## Search for the share of In replaced by Al at which In8Te2Se3S3 (P3m1) reaches a set mean nearest-neighbour distance

The question is at which share of In replaced by Al the mean nearest-neighbour distance of In8Te2Se3S3 (P3m1) reaches 2.511 Å, within 0.010 Å. I answer it with PBE+D3(BJ) calculations in VASP. The set of settings I can compute is fixed to 0, 12.5, 50, 75 and 100 %, and no other setting can be checked.

My first calculation is at 0 %, with a result of 2.665 Å. 50 % is my second choice: the first run sat at one end of the available settings and returned a value that was too high, so the remaining options all lie on one side. The run with 50 % gives 2.558 Å. Drawing a straight line through the last two runs puts the target at roughly 72 %. I take 75 %, the nearest available, and get 2.515 Å. The result lies within the tolerance. I end the search after three runs.

The table below lists all runs described above, in the order in which I made them.

```json
[
  {"share replaced (%)": 0, "mean nearest-neighbour distance (Å)": 2.665},
  {"share replaced (%)": 50, "mean nearest-neighbour distance (Å)": 2.558},
  {"share replaced (%)": 75, "mean nearest-neighbour distance (Å)": 2.515}
]
```